## Searching crystals of space group I-4 that contain sulfur for a given band gap

Which of 10 crystals of space group I-4 that contain sulfur has a band gap of 1.58 eV, within 0.09 eV? I calculate the band gap with PBE in Quantum ESPRESSO 7.5, one candidate at a time. From earlier calculations I already know the formation energy of every candidate:

| candidate | formation energy (eV/atom) |
|---|---|
| VCrS4 | −0.52 |
| AlGaCu2S4 | −0.70 |
| Ga2CdS4 | −0.70 |
| MgZnCd2S4 | −0.88 |
| Li2ZnSnS4 | −0.91 |
| AuPS4 | −0.02 |
| Al2CuAgS4 | −0.78 |
| Sc2CdS4 | −1.35 |
| KIn2AgS4 | −0.64 |
| Al2CdS4 | −0.98 |

To pick candidates, I rely on what earlier results show for crystals of space group I-4 that contain sulfur: those with a higher formation energy mostly have a smaller band gap.

For VCrS4, the first candidate, I get a band gap of 0.00 eV. I need a higher value, so I go to a crystal with a lower formation energy. For Al2CdS4, with −0.98 eV/atom, I get 2.69 eV. From a linear estimate through the last two results, I expect the target near a formation energy of −0.79 eV/atom. The closest remaining candidate is Al2CuAgS4, at −0.78 eV/atom. It yields 1.56 eV. It matches the target of 1.58 eV within the tolerance, so this is the crystal I was looking for.